Biaxial strain in the (0001) plane as a means of setting the density of HfSiC2 (R3m)

Using SevenNet at the SevenNet-l3i5+D3(BJ) level, we search for the biaxial strain in the (0001) plane at which the density of HfSiC2 (R3m) equals 7.05 g/cm³ within 0.03 g/cm³. The available runs are restricted to settings of -3, -1.5, 0, +1.5 and +3 %.

At −3 %, the first result is 7.67 g/cm³. The current value is too high. As stretching a crystal usually lowers its density, the appropriate next setting is −1.5 %, for which the calculation returned 7.50 g/cm³. From a linear estimate through the last two points, the target is expected near +2.5 %. We therefore run at +3 %, the closest available setting, and obtain 7.05 g/cm³. The value thus meets the target of 7.05 g/cm³ within the stated tolerance, and the search ends here after three runs.